Runs with r2SCAN+D4 in VASP 6.6.1 determine at which biaxial strain in the (0001) plane the strain normal to the plane of Mg3Te2Se (P3m1) comes to 0.3 %, within 0.1 %. Runs are possible only at the following settings: -1, -0.5, +0.5 and +1 %.

First run at +0.5 %: -0.4 %. The value so far is too low. Since a crystal that is stretched in a plane usually gets thinner across it, the next run uses -1 %, which gives 0.8 %.

A straight line through the last two runs reaches the target at about -0.38 %. The nearest available setting, -0.5 %, gives 0.4 %. The result is within the tolerance, and the search stops.